We ask at which biaxial strain in the (001) plane the density of ZnFeTe2 (P-4m2) reaches 6.06 g/cm³, within 0.01 g/cm³, and answer this with rev-vdW-DF2 calculations in VASP. Runs are available at 0, +1.2, +2.4 and +3.6 % and at no other settings.

Our first calculation was done at 0 %. It yields 6.29 g/cm³.

The value so far is too high. Since stretching a crystal usually lowers its density, the next run moved to +2.4 %, which gave 6.13 g/cm³.

From a straight line through the last pair of results, the target should be reached near +3.5 %. The nearest setting available to us is +3.6 %, and it yields 6.06 g/cm³.

This is within the tolerance of the target value, so the search ends here after three runs.